**Reaching a target pressure in WSi2 (I4/mmm) through the uniaxial strain along x**

To find the uniaxial strain along x at which WSi2 (I4/mmm) has a pressure of 5.9 GPa (within 0.5 GPa), I ran PBEsol calculations in the unnamed plane-wave code. The set of possible settings is fixed: -3, -2.5, -2, -1.5, -1, -0.5, +0.5, +1, +1.5, +2, +2.5 and +3 %.

A first calculation at +1.5 % returns -3.2 GPa. So far the value is too low. The next setting follows from the fact that stretching a crystal lowers the pressure in it, which points to -0.5 %. Its result is 1.1 GPa.

Drawing a straight line through the last two results gives roughly -2.73 %. The next run is at -2.5 %, the nearest available setting, and gives 6.0 GPa. That result is within the tolerance of the target, which ends the search.